This search looks for the strain along [0001] under uniaxial stress that gives Sc2O3 (R-3c) a uniaxial stress of 2.237 GPa, allowing 0.400 GPa. All runs are done in VASP with PBEsol. The available settings are restricted to -2, -1, +1 and +2 %.

At -1 %, the first calculation yields -1.884 GPa. +2 % is chosen next because the value so far is too low and more stretching needs more tensile stress. It gives 3.951 GPa. Fitting a straight line to the last two results puts the target near +1.1 %. The run is made at +1 %, the nearest available setting, and gives 1.997 GPa. This is within the tolerance of the target, and the search stops after three runs.